We want the biaxial strain in the (001) plane at which Ni2CuSn (Ama2) has an in-plane stress of -6.0 GPa, to within 0.6 GPa. To find it we run PBEsol in VASP at several settings. The setup allows runs at -2.4, -1.2, +1.2 and +2.4 % and at nothing in between.

At +2.4 % the result is 6.1 GPa.

The current result is too high. It helps to recall that more stretching needs more tensile stress. Following that, we moved to +1.2 %, with a result of 3.1 GPa.

A straight line through the last two runs reaches the target at about -2.4 %. The nearest setting we can use is -2.4 %, and it gives -6.4 GPa.

This is close enough to the target of -6.0 GPa, and the search stops after three runs.